## A crystal with the wanted maximum zone-centre phonon frequency without LO shift among crystals of space group P-3m1

Using VASP with r2SCAN, candidates among 10 crystals of space group P-3m1 are calculated one by one until one has a maximum zone-centre phonon frequency without LO shift of 340.4 cm⁻¹, within 20.0 cm⁻¹. The mean atomic mass, already known, is listed for each candidate:

```
candidate  mean atomic mass (u)
Sr2CaSe3                     75
In3Ni2                       92
Ti2CN                        30
Mg3Sb2                       63
Sc2AlN3                      26
YSc2N3                       37
GaAlAs2                      62
AlInCu2O4                    42
BaCd2P2                      85
Al3Pd2                       59
```

Earlier results for crystals of space group P-3m1 show that those with a higher mean atomic mass mostly have a lower maximum zone-centre phonon frequency without LO shift. This guides the choice.

Run 1 is GaAlAs2. Result: 284.5 cm⁻¹.

The result is below target. Next comes Al3Pd2, whose mean atomic mass is lower at 59 u, and it gives 338.2 cm⁻¹.

Close enough to 340.4 cm⁻¹, so this crystal is the answer. Stopped after two runs.